**Screening crystals of space group Imm2 for a target longitudinal speed of sound**

Which of 11 crystals of space group Imm2 has a longitudinal speed of sound of 3.7 km/s, to within 0.1 km/s? To answer this, the longitudinal speed of sound is calculated candidate by candidate with PET-OMAD-S, using UPET.

For each candidate, the volume per atom is already known from previous calculations, as the table shows.

```
candidate    volume per atom (Å³)
Hf4NbC3N2                  11.667
Ga3SbAs2                   24.500
Cd4HgTe3Se2                31.770
Al3SbAsP                   23.908
Al2Ga2InAs5                23.833
ZrHfNbN3                   11.229
B3SbAsP                    14.157
Ga3SbAsP                   23.567
NbW2Mo                     16.014
GaB2N3                      7.403
In3SbAsP                   29.227
```

For crystals of space group Imm2, earlier results indicate that a larger volume per atom mostly comes with a lower longitudinal speed of sound, so the next candidate is picked accordingly.

The calculation for B3SbAsP, the first candidate, yields 7.1 km/s. Since the result lies above the target, we turn to a crystal with a larger volume per atom, namely In3SbAsP at 29.227 Å³. It gives 3.9 km/s. From the last two results on a straight line, the target lies at about 30.169 Å³ in volume per atom. The run on Cd4HgTe3Se2 (31.770 Å³) gives 3.2 km/s. With the target set at 3.7 km/s, the computed values and the rule behind the search indicate that the crystal sought should have a volume per atom somewhere between 29.227 Å³ and 31.770 Å³. None of the untried candidates lies in that range, so the search ends after three runs. The result that came nearest was 3.9 km/s, obtained for In3SbAsP.